The goal is an ionisation energy of 6.10 eV, within 0.06 eV, among 16 films with (10-10) faces. Each candidate is calculated in turn, using LDA in GPAW 26.7.0. Geometries were relaxed with PBE before the runs reported here. For each candidate, the band gap from earlier calculations is as follows.

```
candidate       crystal structure                     film  band gap (eV)
Si(10-10)                     R-3          8.9 Å, H-capped            0.7
ZnO(10-10)               wurtzite                    5.7 Å            1.3
AlP(10-10)               wurtzite                   13.5 Å            1.7
MgTe(10-10)              wurtzite                   16.0 Å            2.2
MgZnSe2(10-10)             P6_3mc                    3.6 Å            2.4
GaN(10-10)               wurtzite                    8.4 Å            1.5
Zn3TeS2(10-10)                  –  10 Å, Te at the surface            0.7
CdTe(10-10)              wurtzite                    4.0 Å            1.6
CdSe(10-10)              wurtzite                    3.8 Å            1.8
Al6As5P(10-10)               P31m                   18.1 Å            1.4
GaSb(10-10)              wurtzite                   15.2 Å            0.3
BN(10-10)                wurtzite                    8.8 Å            3.7
GaP(10-10)               wurtzite                   13.4 Å            1.3
SiC(10-10)               wurtzite         10.7 Å, H-capped            2.8
Si5PbC6(10-10)               P31m                   14.4 Å            1.5
NaS(10-10)                  P-62m                   17.7 Å            0.2
```

Among films with (10-10) faces, a larger band gap has mostly gone with a higher ionisation energy in earlier results, and the search uses this as a guide.

The first candidate is GaP(10-10), with an ionisation energy of 5.39 eV. Since the result falls short, the next pick has a larger band gap: MgTe(10-10) at 2.2 eV, yielding 6.10 eV. With this result, the crystal that was looked for is found after two runs.